## Search among crystals of four elements for a target elastic constant C12

Among 9 crystals of four elements, one with an elastic constant C12 of 70.37 GPa, within 4.00 GPa, was sought. Each candidate was calculated in turn with MACE-MPA-0+D3(BJ) in MACE. The table below lists the formation energy of each candidate, taken from earlier calculations.

```
candidate           formation energy (eV/atom)
HfAl2PbO6 (P4/mmm)                     −2.7220
Zn2Cd2TeSe3 (R3m)                      −0.5110
Ba2GdSbO6 (Fm-3m)                      −2.9125
Sr2HfSnO6 (P4/m)                       −3.0719
Ba2BiSbO6 (Fm-3m)                      −2.2933
ZrAl2PbO6 (P4/mmm)                     −2.7124
MgAl2Se2S2 (R-3m)                      −1.1617
MgHf2ZnO6 (R3)                         −3.1073
CdCu2GeTe4 (I-4)                       −0.0871
```

For crystals of four elements, a higher formation energy had mostly gone with a lower elastic constant C12 in earlier results, and this was used to decide which candidate to try.

The calculation for Sr2HfSnO6, taken first, gave 92.76 GPa.

Too high, so the search moved to a higher formation energy, choosing Ba2BiSbO6 at −2.2933 eV/atom. It gave 69.58 GPa.

That result was within the tolerance, and the search among the crystals ended with this one.